# Which biaxial strain in the (0001) plane puts the minimum direct gap of AlGa2InO6 (R3) where we want it

At what biaxial strain in the (0001) plane does AlGa2InO6 (R3) reach a minimum direct gap of 2.461 eV, to within 0.010 eV? Calculations with PW91 in SIESTA can settle this. The crystal structures were relaxed beforehand with PBE, not with the method used for these values. The choice is limited to -0.5, 0, +0.5 and +1 %, so any answer has to be one of those.

Starting at −0.5 %, the run gives 2.550 eV. Too high on the first try, and that try was already at one end of the range. So the remaining candidates all lie on one side, and the next run uses +0.5 %, giving 2.425 eV. A linear estimate from the last two runs says about +0.21 %. So the next run is at 0 %, the nearest available, giving 2.490 eV. So the search finishes without a setting that works. The target 2.461 eV lies between the values for the adjacent settings 0 % and +0.5 %, and neither is within tolerance. 0 % is the nearer of the two at 2.490 eV. Drawing a straight line between them gives an estimate of about +0.22 %.